Among 12 crystals with the zinc-blende structure, one with a lattice parameter a of 7.035 Å ± 0.090 Å is sought. Each candidate is calculated in turn, using PBEsol in VASP. Candidates, with mean atomic mass as already known:

| candidate | mean atomic mass (u) |
|---|---|
| NaI | 74.95 |
| PbTe | 167.40 |
| AlAs | 50.95 |
| TiSi | 37.98 |
| TiGe | 60.25 |
| RuN | 57.54 |
| HfN | 96.25 |
| PbO | 111.60 |
| BeS | 20.54 |
| IrBi | 200.60 |
| SnTe | 123.16 |
| GaAs | 72.32 |

For crystals with the zinc-blende structure, earlier results indicate that mean atomic masses and lattice parameters a mostly rise together. Candidates are chosen accordingly.

Starting with BeS, the calculation gives 4.841 Å. The value is too low. PbTe, with a higher mean atomic mass of 167.40 u, comes next and gives 7.207 Å. Too high. Next is SnTe, with the lower mean atomic mass of 123.16 u, giving 7.087 Å. With a target of 7.035 Å, this crystal meets the criterion, and no further crystals are needed.